### The biaxial strain in the (100) plane at which W2Mo2SeS7 (Cm) reaches a target mean nearest-neighbour distance

Runs with PET-OMat-S+D3(BJ) in UPET 0.3.1 are used to find the biaxial strain in the (100) plane at which W2Mo2SeS7 (Cm) has a mean nearest-neighbour distance of 2.4285 Å, to within 0.0010 Å. Calculations are available only at the following settings: 0, +1, +2 and +3 %.

At +3 %, the first run yields 2.4324 Å.

It is known that stretching a crystal usually moves its atoms apart. With the current value too high, the next run therefore uses +2 % and returns 2.4253 Å.

Neither +2 % nor +3 %, which are neighbouring settings, gives a result within the tolerance, although the target of 2.4285 Å lies between their values. The better of the pair is +2 %, giving 2.4253 Å. Interpolating linearly, the target would be met at about +2.5 %.